**Searching films with (100) faces for a crystal with a given density of states near the Fermi level**

The search covers 13 films with (100) faces and stops at one whose density of states near the Fermi level is 0.53 states/eV per atom, within 0.04 states/eV per atom. Calculations use PBE in Quantum ESPRESSO 7.5, one candidate per run. The table below collects the mean nearest-neighbour distance of all candidates, as obtained in earlier calculations.

| candidate | crystal structure | film | mean nearest-neighbour distance (Å) |
|---|---|---|---|
| MoP2(100) | C2/m | 11.2 Å | 2.41 |
| CaCu2Si2(100) | I4/mmm | 8.1 Å | 2.49 |
| Ti3Nb(100) | I4/mmm | 4.0 Å | 2.68 |
| CaMnSi(100) | P4/nmm | 3.9 Å | 2.56 |
| Nb2CN(100) | C2/m | 6.7 Å | 2.15 |
| TiNbO4(100) | Cmmm | 10.0 Å | 1.93 |
| NbMo(100) | Cmmm | 9.7 Å | 2.70 |
| TiPtSi2(100) | Pmn2_1 | 8.1 Å | 2.51 |
| Nb3B2(100) | P4/mbm | 12.4 Å | 2.18 |
| TaNiSi2(100) | Pmn2_1 | 8.2 Å | 2.40 |
| MnMo(100) | Cmmm | 6.2 Å | 2.54 |
| PtGe(100) | Pnma | 8.7 Å | 2.50 |
| VWO4(100) | Cmmm | 6.6 Å | 1.87 |

Earlier results for films with (100) faces show that those with a larger mean nearest-neighbour distance mostly have a higher density of states near the Fermi level. The search uses this to choose the next candidate.

For MoP2(100), the first candidate, the result is 0.40 states/eV per atom. To raise the result, the search moves to a larger mean nearest-neighbour distance, choosing PtGe(100) (2.50 Å). Its result is 0.45 states/eV per atom. The last two results define a straight line that meets the target at a mean nearest-neighbour distance of about 2.64 Å. The nearest remaining candidate, Ti3Nb(100) at 2.68 Å, yields 1.46 states/eV per atom. From the last two results, a linear estimate puts the target at about 2.51 Å in mean nearest-neighbour distance. Among those left, TiPtSi2(100) is nearest at 2.51 Å, and its result is 0.50 states/eV per atom. With this value inside the tolerance, the crystal is the one sought, and the workflow finishes after four runs.